**V2H (I4_1/amd): finding the biaxial strain in the (100) plane that gives the wanted in-plane stress**

Goal: an in-plane stress of 5.806 GPa for V2H (I4_1/amd), within 0.700 GPa, by adjusting the biaxial strain in the (100) plane. Calculations: PET-MAD-S 1.6, UPET. I have -2, -1, +1 and +2 % to choose from when setting up runs, and nothing in between.

I started at −2 %, which gives −7.228 GPa. The result so far is too low. Since more stretching needs more tensile stress, I moved to −1 %, which gives −3.502 GPa. Still short of the target in the same direction. At +1 % the result is 3.205 GPa. By a straight line through the two latest results the target lies at about +1.8 %. At +2 %, the closest available, I get 6.139 GPa. That is close enough to 5.806 GPa, so I ended the search here.

All runs mentioned so far, in the order I made them:

\begin{tabular}{lr}
\hline
strain (\%) & in-plane stress (GPa) \\
\hline
-2 & -7.228 \\
-1 & -3.502 \\
1 & 3.205 \\
2 & 6.139 \\
\hline
\end{tabular}